### Locating a desired value of minimum direct gap among films with (100) faces

The question is which of 10 films with (100) faces has a minimum direct gap of 1.75 eV, within 0.10 eV. The minimum direct gap is calculated with r2SCAN in the unnamed code, one candidate at a time. Values of the mean nearest-neighbour distance from earlier calculations are available for all candidates and are given in the table.

| candidate | crystal structure | film | mean nearest-neighbour distance (Å) |
|---|---|---|---|
| SrHfO3(100) | Pnma | 8.7 Å | 2.105 |
| Sr2ZnAsP(100) | Cmc2_1 | 8.4 Å | 2.615 |
| Sr2Ca2Bi2O(100) | Imm2 | 9.6 Å | 2.718 |
| Sr2TaGaO6(100) | I4/m | 11.1 Å | 2.031 |
| PbSbS2Br(100) | C2/m | 13.7 Å | 2.656 |
| YSc4N5(100) | C2/m | 14.1 Å | 2.150 |
| Sc4AlN5(100) | I4/m | 6.9 Å | 2.054 |
| MgZn3O4(100) | – | 11 Å, Mg at the surface | 1.901 |
| GaAlAs2(100) | Pmn2_1 | 8.1 Å | 2.431 |
| Mg2Zn2HgSe5(100) | I-4m2 | 6.2 Å | 2.479 |

Earlier results for films with (100) faces show that those with a larger mean nearest-neighbour distance mostly have a smaller minimum direct gap, and this trend guided the choice.

1. The search begins with PbSbS2Br(100), which gives 1.22 eV.
2. This is too low, so a crystal with a smaller mean nearest-neighbour distance is taken next: Mg2Zn2HgSe5(100), with a mean nearest-neighbour distance of 2.479 Å. It gives 1.77 eV.

This crystal is therefore the one that was sought, and the search ended there.